To find which of 15 films with (111) faces reaches a surface energy of 1.453 J/m² within 0.100 J/m², the candidates are calculated one by one with PBEsol in VASP. For each candidate, the mean nearest-neighbour distance is already known from earlier calculations and is given in the following table.

```
candidate      crystal structure    film  mean nearest-neighbour distance (Å)
Mo(111)                      bcc   4.5 Å                                2.451
Pt(111)                      fcc  15.9 Å                                2.762
Pd(111)                      fcc   4.5 Å                                2.739
Ru(111)                      fcc   4.4 Å                                2.505
Mg2Pb(111)          antifluorite   8.0 Å                                2.902
Mg3Bi(111)            Cu3Au type  10.5 Å                                3.184
Ta(111)                      bcc   7.6 Å                                2.681
Ni3Si(111)            Cu3Au type   4.0 Å                                2.391
ScPd3(111)            Cu3Au type   9.1 Å                                2.716
YSn3(111)             Cu3Au type  10.7 Å                                3.143
LuGa3(111)            Cu3Au type   9.6 Å                                2.867
MnPt3(111)            Cu3Au type   8.9 Å                                2.696
Rb2WCl6(111)               Fm-3m  17.0 Å                                2.601
Cs2SnBr6(111)              Fm-3m  12.5 Å                                2.872
CdPt3(111)            Cu3Au type   9.2 Å                                2.766
```

For films with (111) faces, earlier results indicate that a larger mean nearest-neighbour distance usually comes with a lower surface energy. The search uses this as a guide.

Starting with Pd(111), the calculation gives 1.703 J/m².

To bring the value down, the next candidate is CdPt3(111), whose mean nearest-neighbour distance is larger at 2.766 Å. The result is 1.462 J/m².

With this result inside the tolerance, the search among crystals ends after two runs.